Tuning the density of AlAuO2 (R-3m) through the pressure

To find the pressure at which AlAuO2 (R-3m) attains a density of 9.58 g/cm³, within 0.02 g/cm³, we performed a series of SevenNet-l3i5 calculations with SevenNet 0.13.0. Since runs are possible only at 0, 1.5, 3 and 6 GPa, the answer is restricted to these values.

Starting at 0 GPa, we obtain 9.50 g/cm³.

It is known that pressure raises the density. As the current result was too low, this pointed to 1.5 GPa as the next setting, and the run there gave 9.58 g/cm³. This is close enough to the target of 9.58 g/cm³ to fall within the tolerance, which ended the search.